**Which of the crystals that contain oxygen reaches the wanted volume per atom?**

We search 12 crystals that contain oxygen for one with a volume per atom of 9.6 Å³, within 0.2 Å³, and calculate each candidate in turn with rigid-ion Morse in LAMMPS.

Below, each candidate comes with its known mean atomic mass.

```
candidate	structure	mean atomic mass (u)
Mg3Zn2O5	C2/m	28
CaZnO2	P4/mmm	34
MgTiSnO5	Cmc2_1	34
Ba2ZrTiO6	Amm2	51
Mg3MnO4	Pm-3m	24
MgZn4O5	Imm2	37
MgTi2NiO6	R3	27
TiSiO4	I4_1md	23
Mg5ZnO6	P-6m2	24
SnO2	Fddd	50
ZrGeO4	Cmmm	38
CrFeO3	R3c	31
```

The choice of candidates follows earlier results for crystals that contain oxygen, in which those with a higher mean atomic mass mostly show a larger volume per atom.

Our first calculation, for MgZn4O5, yields 11.7 Å³. This is too high, so we move to a crystal with a lower mean atomic mass: CrFeO3, with 31 u. It gives 9.7 Å³. This crystal matches the target of 9.6 Å³, and the search ends.